Goal: among 13 crystals of space group I4/mcm that contain tellurium, a crystal with a band gap of 0.481 eV (within 0.050 eV). Each candidate was run singly with r2SCAN in VASP.

The table below records the volume per atom of the candidates, taken from earlier calculations.

```
candidate  volume per atom (Å³)
AlTlTe2                  32.036
AlInTe2                  31.318
ZnPbTe2                  28.631
KAlTe2                   32.759
SrTe2                    35.292
CdPbTe2                  30.551
LiGaTe2                  27.183
RbInTe2                  37.451
AlGaTe2                  28.963
GaAgTe2                  26.734
Tl4PbTe3                 33.401
K4PbTe3                  36.782
BaTe2                    39.520
```

For crystals of space group I4/mcm that contain tellurium, earlier results showed volume per atom and band gap rising together: where the volume per atom was larger, the band gap was mostly larger as well. The candidates were chosen accordingly.

First candidate: GaAgTe2. Its band gap came out as 0.000 eV. To bring the value up toward the target, a larger volume per atom was tried: CdPbTe2, at 30.551 Å³, which gave 0.467 eV. That matched the target of 0.481 eV within the tolerance, and the search among crystals stopped here.